Using PBEsol in VASP, I search for the pressure at which the mean nearest-neighbour distance of In2Au (antifluorite) equals 2.791 Å, within 0.002 Å. The settings at which I am able to carry out runs are 0, 1, 2, 3 and 4 GPa.

I start with a run at 4 GPa and obtain 2.785 Å. My result is too low at this point. Since pressure usually brings the atoms closer together, the next setting should be 2 GPa. It gives 2.806 Å. The linear estimate from the last two runs puts the target at about 3.4 GPa. The nearest setting I can use is 3 GPa, and there I get 2.795 Å. The search ends without a match. 3 GPa and 4 GPa are neighbouring settings whose results bracket 2.791 Å, yet both miss the tolerance. I report 3 GPa as the closest, at 2.795 Å, and a linear interpolation puts the target near 3.4 GPa.